# Search over volume per atom for a prescribed pressure of Fe (fcc)

The question addressed here is which volume per atom gives Fe (fcc) a pressure of 27 GPa, with a tolerance of 2 GPa. The answer is obtained from revPBE calculations in VASP. Runs can be carried out at 9.599, 10.434, 10.852 and 11.686 Å³ only.

A first calculation is carried out at 11.686 Å³. It gives -23 GPa.
The present value is too low. As a smaller volume means a higher pressure, the appropriate next setting is 10.852 Å³. The calculation at this setting gives -10 GPa.
The change was in the correct direction but insufficient. Continuing to 9.599 Å³ gives 26 GPa.
The run at 9.599 Å³ gives 26 GPa, which satisfies the target of 27 GPa. The search is complete after three runs.